We want to find the biaxial strain in the (11-20) plane at which the volume per atom of SiGe (P-3m1) comes to 22.33 Å³, to within 0.06 Å³, using PET-OMat-S calculations in UPET 0.3.1. Only the settings 0, +0.8, +1.6 and +2.4 % are available for runs.

A first run at +0.8 % yields 22.22 Å³. Our current value was too low. Physics helps here: stretching a crystal usually gives it more volume. That fixes the side of the next setting, +1.6 %, and the run there gave 22.51 Å³. No available setting meets the tolerance. The neighbours +0.8 % and +1.6 % bracket the target of 22.33 Å³, yet both miss it. Of the two, +0.8 % comes closest with 22.22 Å³, and interpolating linearly between them puts the target near +1.10 %.